Which of 15 crystals that contain zirconium has a maximum zone-centre phonon frequency without LO shift of 219.7 cm⁻¹, to within 30.0 cm⁻¹, is determined by calculating one candidate after another with SevenNet-0 in SevenNet. The following table lists the volume per atom of the candidates as determined in earlier calculations.

| candidate | volume per atom (Å³) |
|---|---|
| Zr2SiN4 (R3m) | 12.11 |
| Y2Zr3Al3 (Amm2) | 22.56 |
| ZrSiGeO6 (P2) | 18.78 |
| ZrTaPb2O6 (P4/mmm) | 14.32 |
| SrZrAl2O6 (P4/mmm) | 10.38 |
| ZrSnPb2O6 (R3m) | 14.72 |
| Zr3AlIn2 (P4/mmm) | 21.39 |
| MgZrHf2 (Pmm2) | 22.37 |
| ZrHfCr2W2 (Imm2) | 16.91 |
| KZr2BiO6 (Pmm2) | 15.09 |
| Zr3Hf (P-6m2) | 23.23 |
| ZrN (zinc blende) | 15.54 |
| ZrSi5Ge2C4 (P3m1) | 14.37 |
| BaCaZr2O6 (Amm2) | 15.05 |
| Ba3SrZr2Hf2O12 (I4mm) | 14.96 |

The choice of the next candidate was guided by earlier results for crystals that contain zirconium, according to which the maximum zone-centre phonon frequency without LO shift mostly falls as the volume per atom rises. The first candidate is Ba3SrZr2Hf2O12, for which a maximum zone-centre phonon frequency without LO shift of 797.0 cm⁻¹ is obtained. With the result above the target, MgZrHf2 is selected next for its larger volume per atom of 22.37 Å³. This yields 203.2 cm⁻¹. This crystal is thus the one sought, and no further candidates were calculated. In total, two runs were made.